**Worked solution: matching the strain normal to the plane of BiSb3Te2Se4 (Pm) by choice of biaxial strain in the (001) plane**

The task is to find the biaxial strain in the (001) plane that brings the strain normal to the plane of BiSb3Te2Se4 (Pm) to -1.784 % within 0.300 %. I use PBE+D3(BJ) in GPAW for each run. Runs are only possible at -3, -1.5, +1.5 and +3 %.

My first calculation is at -1.5 %, and the result is 1.675 %. +3 % is the next setting I try, because the value is too high and a crystal that is stretched in a plane usually gets thinner across it. It yields -3.367 %. From the last two points, a straight line gives roughly +1.6 %. The closest setting I can use is +1.5 %, and it gives -1.683 %. This is within the tolerance, so the search ends here after three runs.